**Dependence of the transverse strain of TiNbN2 (P4/mmm) on strain along [100] under uniaxial stress**

The question addressed is at which strain along [100] under uniaxial stress the transverse strain of TiNbN2 (P4/mmm) comes to -0.4 %, within 0.1 %. It is answered with MACE-MPA-0 calculations in MACE. Calculations can be carried out at -2, -1, +1 and +2 % and at no other settings.

A first run is made at -1 % and gives 0.4 %. The value obtained so far is too high. Since a crystal that is stretched in one direction usually shrinks across it, +2 % was run next, and -0.7 % was obtained. A straight line through the last two runs reaches the target at about +1.2 %. The nearest available setting, +1 %, gives -0.4 %. The result at +1 %, -0.4 %, is within the tolerance, so +1 % is taken as the answer.